Using VASP and PBEsol, a series of runs was performed on AlB2PN2 (I-4m2) to locate the strain along [100] under uniaxial stress at which its band gap equals 0.45 eV within 0.02 eV. Calculations are available only at -3.6, -2.4, -1.2 and 0 %.

The value obtained at 0 %, the starting point, is 0.84 eV.

The value from the first run, taken at an end of the range, was too high. Since the search cannot go further in that direction, it proceeds to −1.2 %, where the value is 0.73 eV.

A straight line through the last two runs reaches the target at about −4.3 %. The nearest available setting, −3.6 %, gives 0.45 eV.

This value meets the target within the tolerance, and the search is therefore complete.